# Selecting a crystal by maximum zone-centre phonon frequency without LO shift among crystals of space group P4/mmm

Of 12 crystals of space group P4/mmm, one with a maximum zone-centre phonon frequency without LO shift of 357.23 cm⁻¹, within 30.00 cm⁻¹, is sought. Each candidate is calculated in turn with LDA in GPAW. Earlier calculations give the following values of volume per atom for the candidates.

| candidate | volume per atom (Å³) |
|---|---|
| Hg2Pd | 20.90 |
| Ca2TaAlO6 | 11.20 |
| ZrHfC2 | 12.21 |
| NbAlRh2 | 13.98 |
| CsPbBr2Cl | 36.90 |
| HfTaC2 | 11.30 |
| Cd2SeS | 20.23 |
| Ca2ScTaO6 | 12.37 |
| GaCuS2 | 14.96 |
| RbNaPb2I6 | 46.42 |
| RuW | 14.23 |
| Ge4Se3S | 20.34 |

Among crystals of space group P4/mmm, a larger volume per atom has mostly gone with a lower maximum zone-centre phonon frequency without LO shift in earlier results. The choice of candidate follows this trend.

1. First, Hg2Pd. Result: 192.01 cm⁻¹.
2. Too low, so a crystal with a smaller volume per atom is next: NbAlRh2, with volume per atom 13.98 Å³. It gives 343.32 cm⁻¹.

The result matches the target 357.23 cm⁻¹, so this is the crystal looked for. The search stops after two runs.